The task is to find, among 11 crystals that contain carbon, a crystal with an elastic constant C12 of 50.98 GPa, to within 4.00 GPa. Each candidate is calculated separately with MACE-MPA-0 in MACE 0.3.16.

The volume per atom of each candidate has been calculated before. These results are collected below.

```
candidate	structure	volume per atom (Å³)
K2SrC2O6	R-3m	15.68
Ti4CN3	P-3m1	9.92
TaGaGeC	P3m1	16.83
ZrC	wurtzite	15.16
MgAlNi6C2	P4/mmm	10.88
HfSi4C5	I-4	11.60
Si3PbC4	P3m1	12.41
W4C3	R-3m	11.16
GeSn2C	R3m	22.23
Ta4GeC3	P-43m	16.33
HfTi2C3	I4/mmm	11.12
```

For crystals that contain carbon, earlier results suggest a pattern. Where the volume per atom is larger, the elastic constant C12 is mostly lower. We let this guide the search.

The search opens with ZrC, whose elastic constant C12 turns out to be 146.04 GPa. Too high. To bring the value down, we move to a larger volume per atom. The next candidate is GeSn2C with 22.23 Å³, and it gives 52.72 GPa. The result lies within the tolerance, so we have found the crystal we wanted after two runs.